**Which strain along [010] under uniaxial stress gives WMoN2 (Imm2) the mean nearest-neighbour distance we want?**

I want the mean nearest-neighbour distance of WMoN2 (Imm2) to come to 2.169 Å, within 0.001 Å, and I search for the strain along [010] under uniaxial stress that achieves this with PBEsol calculations in VASP 6.6.1. Runs are available at -1, -0.5, 0, +0.5 and +1 % and at no other setting.

The first calculation is at 0 %. It gives 2.163 Å. With the value too low, I look at what we know: stretching a crystal usually moves its atoms apart. This points me to +1 %, and that run gives 2.169 Å. Close enough: the search finishes here, after two runs in total.